The aim was a volume per atom of 7.93 Å³ for CrCoNi2B4 (Pm), within 0.01 Å³, by adjusting the biaxial strain in the (001) plane. All runs were MACE-MPA-0 calculations in MACE. I should mention that I'm limited to -1.5, -0.75, 0, +0.75 and +1.5 %, and runs at any other setting aren't possible.

Starting at +1.5 %, I obtained 8.14 Å³. Because stretching a crystal usually gives it more volume, a value that is too high tells you which side of the range to search. I therefore went to 0 % and got 8.03 Å³. Drawing a straight line through the last two results gives about -1.36 % for the target. The closest setting I could use was -1.5 %, and there the result was 7.93 Å³. That falls within the tolerance, so no further runs were needed.

For reference, here are all the runs described above, in the order I did them.

| strain (%) | volume per atom (Å³) |
|---|---|
| 1.5 | 8.14 |
| 0 | 8.03 |
| -1.5 | 7.93 |